### Finding the strain along [110] under uniaxial stress that gives SrTiO3 (cubic perovskite) a target transverse strain

For SrTiO3 (cubic perovskite) we ask which strain along [110] under uniaxial stress gives a transverse strain of -0.23 % within 0.06 %. The answer comes from a series of PBE calculations carried out in Quantum ESPRESSO. The available settings are -2.4, -1.2, +1.2 and +2.4 %, and no others can be used for a run.

At -2.4 %, the starting point, the result is 0.60 %. So far the result is too high. We know that a crystal that is stretched in one direction usually shrinks across it, and this tells us which side to move to. The next setting is +1.2 %, and it gives -0.27 %.

That is within the tolerance, and the search ends here. An interpolation between the runs puts exactly -0.23 % at roughly +1.03 %.